Matching a target Debye temperature among crystals that contain ruthenium

The question is which of 11 crystals that contain ruthenium has a Debye temperature of 241 K, to within 9 K. We answer it with PET-OMat-S calculations in UPET, one candidate at a time. The table below lists the volume per atom of each candidate from earlier calculations.

```
candidate	structure	volume per atom (Å³)
FeRu3	Cu3Au type	13.1
Fe2Ni2Ru	I4mm	11.8
NiRu3Si8	R-3m	14.8
NiAg2Ru	P4/mmm	15.0
Ru4AsP	P4mm	14.3
Ru3W	Cu3Au type	14.4
Pd2PtRuSi4	Pm	14.8
Ru4BiP	P4mm	16.3
GaRu2Bi	P2_1	17.1
Co2NiRuSi8	P4/mmm	13.6
NbRu2	cubic Laves	15.7
```

The choice follows a trend from earlier results for crystals that contain ruthenium: those with a larger volume per atom mostly show a lower Debye temperature.

A first calculation for NiRu3Si8 gives 313 K. This is too high, so we turn to a crystal with a larger volume per atom: NbRu2, with 15.7 Å³, gives 379 K. For NbRu2, the value departs from the target instead of approaching it, so volume per atom only partly guides the choice. We proceed with further candidates. Being above the target, this points to a crystal with a larger volume per atom, and GaRu2Bi, at 17.1 Å³, yields 243 K. The result identifies this crystal as the one sought.